# Selection of a crystal with a required surface energy from films with (10-10) faces

Which of 13 films with (10-10) faces has a surface energy of 1.497 J/m², to within 0.060 J/m²? Candidates are calculated one after another with SevenNet-l3i5 in SevenNet. Previous calculations give the following values of the mean nearest-neighbour distance for the candidates.

```
candidate         crystal structure    film  mean nearest-neighbour distance (Å)
ZnO(10-10)                 wurtzite   5.7 Å                                 1.90
Pt2Ge(10-10)                  P-62m  11.9 Å                                 2.52
Cu3AuSn4(10-10)               P-3m1   3.6 Å                                 2.61
Ga5InAs6(10-10)                P31m  12.1 Å                                 2.47
RhBi(10-10)               NiAs type   7.2 Å                                 2.75
CoCu3Sn4(10-10)               P-3m1   3.5 Å                                 2.57
Zr2InC(10-10)              P6_3/mmc  11.5 Å                                 2.48
TiWN2(10-10)                  P-3m1   4.9 Å                                 2.08
MgZnSe2(10-10)               P6_3mc   7.1 Å                                 2.44
Ti2O(10-10)               CdI2 type  12.9 Å                                 2.09
Si5SnC6(10-10)                 P31m   4.8 Å                                 1.84
ScGa2InO6(10-10)              P-3m1   8.6 Å                                 1.97
NbFe2(10-10)               P6_3/mmc   4.1 Å                                 2.39
```

Earlier results for films with (10-10) faces show that those with a larger mean nearest-neighbour distance mostly have a lower surface energy. This trend guides the choice of the next candidate.

CoCu3Sn4(10-10) is taken as the starting candidate, and its surface energy is found to be 0.668 J/m². With the value too low, Ti2O(10-10) is chosen next for its smaller mean nearest-neighbour distance of 2.09 Å. The calculation returns 1.508 J/m². With this result inside the tolerance, the crystal sought has been found after two runs.